To find the biaxial strain in the (11-20) plane for which the mean nearest-neighbour distance of Ga3InP4 (R3m) is 2.4075 Å (within 0.0020 Å), I ran a series of PET-OMAD-S calculations in UPET. Only 0, +0.8, +1.6 and +2.4 % can be used as settings.

At +1.6 %, the first calculation yields 2.3965 Å. I found the value to be too low. As stretching a crystal usually moves its atoms apart, the next setting to try was +2.4 %, and it gave 2.4079 Å. The value is within the tolerance, so the search was complete after two runs. Interpolated between the calculated points, the setting for exactly 2.4075 Å is roughly +2.372 %.